This search concerns Ga2Ge2Te5 (P-3m1): which biaxial strain in the (0001) plane brings its mean nearest-neighbour distance to 2.848 Å, within 0.002 Å? Each run is a calculation with r2SCAN+rVV10 in VASP. Calculations are possible at 0, +1, +2 and +3 % and at no other settings.

The initial run at 0 % gives a value of 2.814 Å. It is known that stretching a crystal usually moves its atoms apart. With the current value too low, this points to +2 % as the next setting, which gives 2.837 Å. Drawing a straight line through the last two results places the target at about +3.0 %. The run is made at +3 %, the nearest setting, and gives 2.849 Å. The target is 2.848 Å, and this result falls within the tolerance. The search ends after three runs.